# Screening films that contain arsenic for one particular electron affinity

The task is to find, among 14 films that contain arsenic, one with an electron affinity of 3.534 eV, give or take 0.040 eV. Each candidate is calculated in turn with PBEsol in GPAW 26.7.0. Before these calculations, the structures had already been relaxed with r2SCAN. For each candidate, the band gap comes from earlier calculations. They are listed below.

```
candidate,crystal structure,film,band gap (eV)
Ga2In2SbAs3(010),Cm,4.2 Å,1.51
Ga4Sb3As(010),Cm,10.6 Å,0.53
BiAsSe(110),Pnma,3.5 Å,0.41
Ga3In2As5(010),Cm,8.2 Å,1.08
In2AsN(100),Pmn2_1,5.8 Å,0.61
GaInAs2(11-20),P3m1,4.1 Å,1.75
In2SbAs(11-20),R3m,6.7 Å,0.34
AlGa2Sb2As(11-20),P3m1,6.4 Å,0.19
Al2GaSb2As(010),Imm2,6.4 Å,0.17
BeSiAs2(110),I-42d,15.1 Å,0.43
Ga3InSb2As2(11-20),P3m1,10.7 Å,0.67
GaAlAs2(100),Pmn2_1,6.0 Å,0.37
GaAs(110),zinc blende,14.3 Å,0.76
AlIn2Sb2As(010),Imm2,19.8 Å,0.28
```

Among films that contain arsenic, a larger band gap usually goes with a smaller electron affinity. The search uses this as a guide.

The search opens with BiAsSe(110). Its electron affinity is 4.361 eV.

The result is too high. The next pick is Ga3In2As5(010), with a larger band gap of 1.08 eV. It returns 3.822 eV.

A straight line through the last two results puts the target at a band gap of about 1.44 eV. Of the candidates left, Ga2In2SbAs3(010) comes nearest, at 1.51 eV. It gives 3.540 eV.

The result falls within the tolerance. This is the crystal the search set out to find.